# Finding the biaxial strain in the (001) plane that gives ZrRu (CsCl type) the wanted in-plane stress

This page tracks a search: what biaxial strain in the (001) plane brings the in-plane stress of ZrRu (CsCl type) to 8.041 GPa, to within 1.000 GPa? The calculations use PBEsol in the unnamed plane-wave code. We can run the calculations only at -3, -1.5, +1.5 and +3 %.

The first run, at +3 %, gives 10.810 GPa.
So far the result is too high. We know that more stretching needs more tensile stress, so the next run uses −1.5 % and gives −5.667 GPa.
We take +1.5 % next, as the target lies between the values at −1.5 % and +3 %. This run gives 5.473 GPa.
The search ends without a match. The neighbouring settings +1.5 % and +3 % bracket 8.041 GPa, yet both results miss the tolerance. +1.5 % comes closest at 5.473 GPa, and linear interpolation between the two puts the target at about +2.2 %.